We want to find, among 14 films with (100) faces, a crystal with an ionisation energy of 6.112 eV, allowing 0.100 eV either way. The ionisation energy is calculated for one candidate after another with r2SCAN in the unnamed code.

Earlier calculations give the band gap for every candidate, as shown in the following table.

```
candidate	crystal structure	film	band gap (eV)
VSbO4(100)	I-4m2	3.9 Å	2.675
Sc2GaN3(100)	Cmc2_1	16.1 Å	1.379
ZnCd2S3(100)	C2	6.0 Å	2.353
Na3VO4(100)	I-42m	7.5 Å	2.631
Sr2TiO4(100)	I4/mmm	5.8 Å	2.281
LaZnPO(100)	P4/nmm	6.0 Å	0.907
Mg2Zn2HgSe5(100)	I-4m2	6.2 Å	1.770
BaCdPF(100)	P4/nmm	6.6 Å	1.056
Ga2O3(100)	Pbcn	3.7 Å	2.415
SrO2(100)	Cmcm	7.7 Å	2.930
GaInAg2Se4(100)	I-4	6.0 Å	0.978
Ag3PSe4(100)	Pmn2_1	3.9 Å	1.537
Zn4CdTe4Se(100)	Imm2	6.4 Å	2.053
In3AsP2(100)	Imm2	4.2 Å	2.014
```

When we look at earlier results for films with (100) faces, a larger band gap tends to go with a higher ionisation energy. That gives us a sensible way to choose.

We start with BaCdPF(100). The calculation gives 3.766 eV.

Too low. The next candidate should have a larger band gap, so we take VSbO4(100), at 2.675 eV, and get 7.031 eV.

If the band gap and the result were linked by a straight line, the target would sit at about 2.219 eV. We choose Sr2TiO4(100), whose band gap of 2.281 eV is closest, and get 3.972 eV.

From a linear estimate through the last two points, the target lay near a band gap of 2.557 eV. The nearest candidate left was Na3VO4(100), with 2.631 eV. Its result was 5.766 eV.

The search is now finished, and it has not found the crystal we were after. From the rule behind the search and the values computed so far, the band gap should fall between 2.631 eV and 2.675 eV. Checking the remaining candidates shows that none of them is in this range. The nearest result came from Na3VO4(100), at 5.766 eV.